Runs with LDA in SIESTA 5.4.2 are made on 15 crystals that contain tellurium, one candidate at a time, to find one with a mean nearest-neighbour distance of 2.9016 Å to within 0.0200 Å. Known values of mean atomic mass for all candidates:

```
candidate            mean atomic mass (u)
WMoTeSe3 (P3m1)                    107.38
PtMoTe4 (P-6m2)                    133.57
NbWTe4 (Cm)                        131.19
GeBi2Sb2Te7 (P-3m1)                135.61
BiSb3Te5S (R3m)                    124.43
ZrTe3 (P2_1/m)                     118.51
Zr4Te2Se3S3 (Pm)                    79.43
Ga2Cu2TeS3 (C2)                     61.29
Ge4Te3Se (C2/m)                     94.04
Zn4Te3Se (Pm-3m)                    90.41
Mg3Te2Se (Imm2)                     67.85
Pb6TeSe5 (P-6m2)                   147.14
Mg2TeS (P3m1)                       52.07
NbWTe2S2 (P3m1)                     99.34
ScSbTe3 (P2/m)                     109.90
```

Previous results suggest that, for crystals that contain tellurium, the mean nearest-neighbour distance is mostly larger where the mean atomic mass is higher. Candidates are picked with this in mind. The first candidate is Mg3Te2Se, and its mean nearest-neighbour distance comes out as 2.6437 Å. Since that is too low, WMoTeSe3 is run next for its higher mean atomic mass (107.38 u). It gives 2.5666 Å. With WMoTeSe3 the value moved away from the target rather than towards it, which shows that mean atomic mass is not the whole story. The search continues. As the result is below the target, the next candidate should have a higher mean atomic mass. Pb6TeSe5, at 147.14 u, comes out at 2.9899 Å. Linear estimate from the last two results: a mean atomic mass of about 138.85 u. The closest remaining candidate is GeBi2Sb2Te7, at 135.61 u, which gives 3.0350 Å. The rule of thumb fails for GeBi2Sb2Te7, whose result is further off than before. So more than mean atomic mass is at work here. Carrying on. As the result is above the target, the next candidate should have a lower mean atomic mass. ZrTe3, at 118.51 u, comes out at 2.9025 Å. That matches the target of 2.9016 Å. Search closed after five runs.